### Reaching a target electron affinity in Li3P (P6_3/mmc) by varying the thickness of a film with (10-10) faces

To find the thickness of a film with (10-10) faces at which Li3P (P6_3/mmc) has an electron affinity of 3.477 eV, within 0.050 eV, a series of PBEsol calculations was run in GPAW 26.7.0. Only the settings 3.6, 7.3, 10.9 and 14.6 Å were available for the runs.

The first run, at 7.3 Å, gives 3.281 eV. The result falls short of the target, and one run is not enough to tell which way to go. At 14.6 Å, the second run yields 3.568 eV.

As the target lies between the results for 7.3 Å and 14.6 Å, we choose 10.9 Å, in between, and obtain 3.443 eV. That value is close enough to the target of 3.477 eV, and no further runs are needed.